The aim is to find the shear strain between [110] and [001] for which Mo3Si (Pm-3n) has a mean nearest-neighbour distance of 2.500 Å, with a tolerance of 0.001 Å. Each run is a calculation with PBEsol in VASP 6.6.1. Keep in mind that runs exist for 0, +1.5, +3 and +4.5 % only.

A first calculation at +4.5 % yields 2.495 Å. With the first run at the edge of the range and its value too low, there is just one direction left. We continue with +3 % and obtain 2.498 Å. A straight line through the two latest points meets the target at roughly +2.0 %, so the next run is at the nearest available setting, +1.5 %. It yields 2.501 Å. This is within the tolerance, so the search stops here.

The runs described so far are summarised below, in the order in which they were made.

| strain (%) | mean nearest-neighbour distance (Å) |
|---|---|
| 4.5 | 2.495 |
| 3 | 2.498 |
| 1.5 | 2.501 |